The question is which pressure gives SiCO4 (Cmmm) a band gap of 2.09 eV, within 0.02 eV. Runs at several settings with rev-vdW-DF2 in VASP 6.6.1 answer it. For reference, the available settings are 0, 2, 4 and 8 GPa, and no others.

The first run, at 2 GPa, gives 1.97 eV. The first value falls short of the target. A second run at 4 GPa shows the direction of change and gives 1.86 eV. A linear estimate from the last two runs puts the target near -0.2 GPa. The closest setting that can be used is 0 GPa, and it gives 2.10 eV. This lies within the tolerance, so the search ends after three runs.